Task: find which of 12 crystals of space group P4_2/mmc has a mean nearest-neighbour distance of 2.142 Å, within 0.020 Å. The mean nearest-neighbour distance is calculated for one candidate at a time, with MACE-MPA-0 in MACE 0.3.16. The mean atomic mass of each candidate is already known:

```
candidate,mean atomic mass (u)
PdS,69.24
ReW3,184.43
SrTiSnPbO6,55.74
TaW3,183.12
BaSrHfNbO6,59.23
BaSrScTaO6,54.69
PtS,113.57
LaNbAlPbO6,56.20
AgO,61.93
MnPtSb,123.93
BaSrHfPbO6,70.66
HfCoNiSi2,70.46
```

Earlier results for crystals of space group P4_2/mmc show that a higher mean atomic mass mostly goes with a larger mean nearest-neighbour distance. This guides the choice. We start with LaNbAlPbO6. Result: 2.113 Å. The result is below target. We move to a higher mean atomic mass and pick AgO (61.93 u). Result: 2.155 Å. The target was 2.142 Å. This crystal meets it, so the search stops.